The question taken up next concerns ZnSe (zinc blende): which share of Zn replaced by Hg gives it a maximum zone-centre vibration frequency of 192.68 cm⁻¹, to within 0.90 cm⁻¹? It is settled by calculations with PET-OMAD-S in UPET 0.3.1. Calculations are available at 0, 25, 50 and 75 % and at no other settings.

A first calculation is made at 25 % and returns 210.19 cm⁻¹. The value exceeds the target, but one run alone does not reveal which way the setting should change. A second run at 50 % gives 203.81 cm⁻¹. Drawing a straight line through the two latest points, one expects the target at roughly 94 %. At 75 %, the nearest setting available, the calculation gives 193.07 cm⁻¹. This lies within the tolerance of the target, and the search ends after three runs.